Question: which share of Ga replaced by In brings the lattice parameter c of Ga3AsP2 (Cc) to 6.821 Å, within 0.030 Å? Method: PBEsol in the unnamed code. No setting other than 0, 33.3, 66.7, 83.3 and 100 % is open for a run.

The first calculation is done at 0 %. It gives 6.746 Å. The search began at the end of the range. That first value was too low. So the remaining settings all lie on one side. Next comes 66.7 %, which gives 7.067 Å.

The target is bracketed by 0 % and 66.7 %. A run at 33.3 %, inside that range, gives 6.889 Å. Between 0 % and 33.3 % there is no further setting. The target of 6.821 Å lies between their two results. Each misses it by more than the tolerance. The closer is 33.3 %, giving 6.889 Å. A linear estimate places the target near 17 %.